**Determination of the pressure yielding a specified mean nearest-neighbour distance for Ge2Sb2Te5 (P-3m1)**

A mean nearest-neighbour distance of 2.945 Å, within 0.005 Å, was sought for Ge2Sb2Te5 (P-3m1) by varying the pressure. All runs were performed with rev-vdW-DF2 in VASP. Only the values 0, 2, 4, 6 and 8 GPa can be sampled in the calculations.

The calculation at 0 GPa, the first of the series, gave 3.002 Å. The result up to this point was too high. This, together with the fact that pressure usually brings the atoms closer together, led to 4 GPa being calculated next, and 2.946 Å was obtained. As this falls within the tolerance, no further settings were examined.